To identify the biaxial strain in the (0001) plane giving a band gap of 3.223 eV (tolerance 0.010 eV) for SrCaNCl (R3m), we performed HSE06@PBE calculations in GPAW at several settings. The atomic positions and cell parameters used were those obtained from a previous PBE relaxation. Runs are available at 0, +1.2, +2.4 and +3.6 % and at no other settings.

A calculation at 0 % gives a value of 3.384 eV. Since the first run was made at an extreme setting and the value obtained was too high, the remaining settings all lie on one side. Of these, +2.4 % is the next, and it gives 3.225 eV. As this falls within the tolerance, the search stops, having taken two runs in total.